### Finding the biaxial strain in the (0001) plane at which MgZnSe2 (R-3m) reaches a target minimum direct gap

We sought the biaxial strain in the (0001) plane at which the minimum direct gap of MgZnSe2 (R-3m) reaches 1.465 eV, within 0.008 eV, using HSEsol calculations in VASP. The crystal structures used here had previously been relaxed with PBEsol. Within this study, runs can be made at -1, 0, +1 and +2 % and at no other setting.

The first run, at 0 %, gives 1.539 eV. A second run at +1 %, made because the first value was too high and the direction not yet known, yields 1.470 eV. No further settings were tried, as this value falls within the tolerance. The search thus required two runs.